We search for the biaxial strain in the (010) plane that brings the density of Na3HfF8 (Cmcm) to 3.62 g/cm³, allowing 0.01 g/cm³, using PBE in VASP 6.6.1. We can run the calculation at -4.5, -3, -1.5 and 0 %, but not at any other setting.

Starting from 0 %, the calculation returns 3.44 g/cm³.

The current result is too low, and stretching a crystal usually lowers its density. The search accordingly continues with -1.5 % and obtains 3.53 g/cm³.

The straight line through the last two results meets the target at roughly -3.0 %. Running at the nearest setting, -3 %, gives 3.62 g/cm³.

The result is close enough to 3.62 g/cm³, and no further runs are needed.